The search determines the strain along [100] under uniaxial stress at which the volume per atom of Ba2SrTi3O9 (Cmmm) reaches 12.736 Å³ to within 0.010 Å³, using SevenNet-l3i5 calculations in SevenNet 0.13.0. The computed data cover only the settings -1.6, -0.8, 0, +0.8 and +1.6 %.

Initially, at 0 %, the value is 12.847 Å³.

It is known that stretching a crystal usually gives it more volume. As the value obtained so far is too high, -1.6 % is chosen next and yields 12.743 Å³. This meets the target within the tolerance and concludes the search.